# Finding the biaxial strain in the (0001) plane that gives GaInN2 (R-3m) a chosen band gap

We want to find the biaxial strain in the (0001) plane at which GaInN2 (R-3m) has a band gap of 1.268 eV, give or take 0.010 eV. To do so, we run calculations with r2SCAN+rVV10 in VASP 6.6.1. Before these calculations, each structure was relaxed with another method, PBEsol. It helps to keep in mind that the calculations cover just -3.6, -2.4, -1.2 and 0 %, and nothing beyond these settings.

The first run, at −1.2 %, gives 1.178 eV. The value is below the target, but from one run we cannot yet tell which way the setting should change. A second run at 0 % gives 1.062 eV. The last two points, joined by a straight line, suggest about −2.1 %. So the next run is at −2.4 %, the nearest setting, with a result of 1.231 eV. The direction was right and the step too small. At −3.6 %, further along, the result is 1.266 eV. This run, at −3.6 %, gives 1.266 eV and meets the target. In all, four runs were needed.

A summary of all these runs, in the order in which they were made, is given in the table.

```
strain (%)	band gap (eV)
-1.2	1.178
0	1.062
-2.4	1.231
-3.6	1.266
```